### Determination of the strain along [001] under uniaxial stress at which PtIr7 (Fmm2) attains a prescribed density

For PtIr7 (Fmm2), the strain along [001] under uniaxial stress is sought at which the density equals 21.813 g/cm³ within a tolerance of 0.030 g/cm³. The calculations are done with r2SCAN in VASP. The settings for which runs can be made are limited to -3, -1.5, 0, +1.5 and +3 %. Values between or beyond these cannot be calculated.

A first run is made at 0 %. It gives 22.079 g/cm³.

The result so far is too high, and since stretching a crystal usually lowers its density, the setting +3 % is the appropriate next step. It gives 21.794 g/cm³.

This is within the tolerance, and the search ends here.